Selection of a crystal with a given density from crystals of space group P2_1/m

Which of 12 crystals of space group P2_1/m has a density of 11.333 g/cm³, within 0.200 g/cm³? The density is calculated with PBE in VASP, one candidate at a time.

The candidates are listed below together with their known mean atomic mass.

\begin{tabular}{lr}
\hline
candidate & mean atomic mass (u) \\
\hline
ZrTiSi2 & 48.8 \\
Pd2SiGe & 78.4 \\
ZrHfNbN3 & 67.4 \\
ZnAl2Ni & 44.5 \\
Pb2SeS & 131.4 \\
Li2TaNbGe2O10 & 37.1 \\
In6Se7 & 95.5 \\
CoPtSiGe & 88.7 \\
HfTiS4 & 59.1 \\
PdPtSiGe & 100.6 \\
PdIrSi2 & 88.7 \\
ZrHfPtP & 123.9 \\
\hline
\end{tabular}

Earlier results for crystals of space group P2_1/m show that a higher mean atomic mass mostly goes with a higher density. This is used to guide the choice of candidates.

The first candidate is ZnAl2Ni, and its density comes out as 5.150 g/cm³. As the value lies below the target, ZrHfPtP is selected, having a higher mean atomic mass of 123.9 u. It gives 11.329 g/cm³. This is the crystal that was sought, and the search ends after two runs.